This section asks what biaxial strain in the plane normal to [001] brings the pressure of MoSi2 (I4/mmm) to -3.7 GPa. A tolerance of 0.2 GPa applies, and the calculations use PBE in the unnamed code. The accessible settings are limited to -4.37, -0.19, +0.6, +0.99, +1.43, +1.48, +1.82, +2.12 and +3.58 %.

The search begins at +1.82 %, which yields -5.3 GPa. Because stretching a crystal lowers the pressure in it, the search can respond to a value that is too low in a definite way. It continues with +1.43 %. That run gives -4.2 GPa.

The right direction is now known, but more is needed. The next run at +0.99 % gives -3.0 GPa. No available setting meets the target of -3.7 GPa. The results for +0.99 % and +1.43 % lie on either side of it. +1.43 % comes closest, at -4.2 GPa. Linear interpolation places the target near +1.247 %.